# Finding the strain along [0001] under uniaxial stress that gives Al2InAs3 (P3m1) a chosen band gap

The question here is at which strain along [0001] under uniaxial stress the band gap of Al2InAs3 (P3m1) reaches 0.664 eV, within 0.010 eV. We answer it with calculations using PBEsol in the unnamed plane-wave code. Results can be looked up for the settings 0, +0.8, +1.6 and +2.4 %, but not for any intermediate setting.

At +0.8 %, the first run gives 0.731 eV. That is too high, and one run alone does not show which way to go, so a second run is made at +2.4 %. It gives 0.584 eV. The last two runs, joined by a straight line, point to about +1.53 %. The nearest available setting is +1.6 %. It gives 0.660 eV. This meets the target within the tolerance. In total the search took three runs.